## SnO2 (P4_2/mnm): mean nearest-neighbour distance against shear strain between [100] and [001]

This run series determines the shear strain between [100] and [001] at which the mean nearest-neighbour distance of SnO2 (P4_2/mnm) reaches 2.080 Å, within 0.001 Å. Each run is a PBE calculation in the unnamed code. Calculations are restricted to the settings 0, +0.75, +1.5 and +2.25 %.

The starting setting is 0 %. The calculated value there is 2.089 Å.

With +0.75 %, the second run gives 2.086 Å. It is chosen because the first run, made at the end of the range, gave a value that is too high. Only one side of the range was left to search.

A straight line through the last two runs reaches the target at about +2.25 %. The nearest available setting is +2.25 %. The run at +2.25 % gives 2.080 Å.

The run at +2.25 % gives 2.080 Å. This meets the target of 2.080 Å. The search took three runs.